Target for this search: a mean nearest-neighbour distance of 1.86 Å, within 0.03 Å, among 10 crystals that contain molybdenum. The candidates are calculated one by one with PBEsol in Quantum ESPRESSO. The candidates and their known values of the mean atomic mass are listed below.

```
candidate      structure  mean atomic mass (u)
MoTeO6              P4cc                  39.9
VMoO5               I4mm                  32.4
MoO2            I4_1/amd                  42.6
HfTaMoC3           P-3m1                  81.9
TaMo3               Cmmm                 117.2
TiRu2MoSi2        Pmc2_1                  67.0
AgMo                Pmma                 101.9
MoC          zinc blende                  54.0
WMoSbP3               Cm                  82.4
IrMoSi      half-Heusler                 105.4
```

Previous results for crystals that contain molybdenum point to a common tendency, namely that a higher mean atomic mass mostly accompanies a larger mean nearest-neighbour distance. This informs the choice. First, TiRu2MoSi2 was calculated, giving 2.45 Å. The value lies above the target. The next calculation was for VMoO5, which has a lower mean atomic mass (32.4 u), and the result was 1.80 Å. The straight line through the two latest results met the target at a mean atomic mass of about 35.6 u, and MoTeO6, at 39.9 u, was the nearest candidate left. It gave 1.85 Å. This identifies the crystal in question, and no further candidates were examined.